The question is simple: for which biaxial strain in the (100) plane does the Fermi velocity of WMoN2 (Pmm2) come to 5.55 ×10⁵ m/s, within a margin of 0.03 ×10⁵ m/s? Calculations with r2SCAN in the unnamed plane-wave code supply the answer. The calculations can only be run at a fixed set of settings, however: -3, -2, -1 and 0 %.

The first run, at −3 %, gives 5.68 ×10⁵ m/s. The search began at an extreme setting, and the result came out too high. That leaves settings on one side only. Trying −1 % next gives 5.49 ×10⁵ m/s.

The linear estimate from the two latest runs is about −1.6 %. Running at −2 %, the nearest possible setting, gives 5.62 ×10⁵ m/s. Neither −2 % nor −1 % will do, although the target of 5.55 ×10⁵ m/s sits between their results. These are neighbouring settings, so nothing in between is available. The best that can be offered is −1 %, at 5.49 ×10⁵ m/s, while a linear estimate places the ideal setting near −1.5 %.

The table below lists every calculation described above, in the order in which it was carried out.

| strain (%) | mean Fermi velocity (×10⁵ m/s) |
|---|---|
| −3 | 5.68 |
| −1 | 5.49 |
| −2 | 5.62 |